For HfTi3O8 (P3m1), the share of Ti replaced by Sn is varied until the volume per atom comes to 27.44 Å³ within 0.20 Å³. Runs use VASP 6.6.1 with PBE. Calculations can be run at 0, 33.3, 66.7 and 100 % and at no other settings.

At 100 %, the first calculation gives 29.78 Å³. The value from the first run, made at an end of the range, is too high. The settings left all lie on one side. The next run uses 66.7 % and yields 28.57 Å³. The last two runs give a linear estimate of about 36 %, so the next run is at 33.3 %, the nearest available setting. It gives 27.30 Å³. The result lies within the tolerance of the target, and the search stops after three runs.